The aim is the biaxial strain in the (100) plane that brings the density of Hf2SiSnO8 (I-4m2) to 7.004 g/cm³ within 0.020 g/cm³. The calculations use PBEsol in VASP. Calculations are available only at 0, +1.5, +3 and +4.5 %.

Starting at 0 %, we obtain 7.390 g/cm³.

It is known that stretching a crystal usually lowers its density. As the result was too high, the search moved to +1.5 % and obtained 7.269 g/cm³.

A straight line through the two most recent points meets the target near +4.8 %. The run at +4.5 %, the nearest possible setting, yields 6.999 g/cm³.

This value falls within the tolerance, and no further runs are needed.